The goal is an ionisation energy of 4.63 eV for Ge (diamond), within 0.01 eV. The setting varied is the thickness of a hydrogen-capped film with (111) faces. Calculations use PBEsol in VASP 6.6.1. PBE was used for an earlier relaxation of the crystal structures. The available settings are limited to 6.7, 10, 13.3 and 16.6 Å.

Run one uses 10 Å. It yields 4.48 eV. The target is higher than this result. A second point is needed to find the direction. At 13.3 Å, the value is 4.40 eV. The direction was wrong. A run at 6.7 Å, on the opposite side, follows. The result is 4.63 eV. This value lies within the tolerance. The search is complete after three runs.